The question here is at which biaxial strain in the (10-10) plane the maximum zone-centre phonon frequency without LO shift of SiBPN4 (R3) reaches 1347.64 cm⁻¹, within 9.00 cm⁻¹. Calculations with r2SCAN+D4 in the unnamed code are used to answer it. Calculations are available only at the following settings: 0, +1.5, +3 and +4.5 %.

A first calculation at +4.5 % yields 1227.60 cm⁻¹. The opening run was placed at the edge of the range of settings. Its result fell short of the target, which leaves only the settings on one side to explore. Moving to +3 % gives 1286.58 cm⁻¹. The last two runs, joined by a straight line, suggest about +1.4 %. We therefore try +1.5 %, the nearest available setting, which gives 1345.56 cm⁻¹. With that, the target is met within the tolerance, and the search ends.